Calculations with VASP 6.6.1 at the PBEsol level were used to find the strain along [0001] under uniaxial stress for which the volume per atom of AlGaO3 (R3c) lies within 0.007 Å³ of 9.247 Å³. Only a fixed set of settings could be run, namely 0, +0.8, +1.6 and +2.4 %.

A first run at 0 % resulted in 9.114 Å³. It is known that stretching a crystal usually gives it more volume. Because the current value was too low, this pointed to +0.8 % as the next setting, and the run there gave 9.157 Å³. According to a linear estimate, the target lies at about +2.47 %. The run at +2.4 %, as close to this as the settings allow, gave 9.245 Å³. The result meets the target of 9.247 Å³ within the tolerance, which ended the search after three runs.

All of the calculations discussed above are summarised in the following table in order of execution.

| strain (%) | volume per atom (Å³) |
|---|---|
| 0 | 9.114 |
| 0.8 | 9.157 |
| 2.4 | 9.245 |